In this exercise we ask at which pressure the minimum optical phonon frequency of CuBiSeO (P4/nmm) reaches 69.14 cm⁻¹, within 1.00 cm⁻¹. We answer it with PBE calculations in VASP 6.6.1. For this exercise, a calculation can be done at 0, 4, 8 and 16 GPa, but not in between or beyond these values.

As a starting point we take 0 GPa, which gives 41.43 cm⁻¹. We began at one end of the range and got a value below the target. The search can only continue in one direction now. Trying 8 GPa gives 66.31 cm⁻¹. The last step went the right way but not far enough, so we go further to 16 GPa. This gives 71.58 cm⁻¹. Here the search runs out of settings. Between the neighbours 8 GPa and 16 GPa the result passes through 69.14 cm⁻¹, but neither lands within the tolerance. We report 16 GPa as the closest, with 71.58 cm⁻¹, and note that a straight line between the two results meets the target at about 12.3 GPa.